## Finding the biaxial strain in the (0001) plane at which AlN (wurtzite) reaches a set basal-plane lattice thermal conductivity at 300 K

The task is to find the biaxial strain in the (0001) plane at which AlN (wurtzite) has a basal-plane lattice thermal conductivity at 300 K of 379.03 W/(m K), to within 6.00 W/(m K). I use PBEsol in GPAW 26.7.0 for the runs. The workflow only runs at a fixed set of settings, so I can choose among -2, -1, 0, +1 and +2 % and no other values.

Starting at 0 %, I get 320.54 W/(m K). That is too low, and one run does not tell me which way to go, so I make a second run at +1 %. It gives 289.39 W/(m K).

The straight line through the last two results crosses the target at about −1.9 %. At the nearest setting, −2 %, I get 374.96 W/(m K). With that, the target is met and no further runs are needed.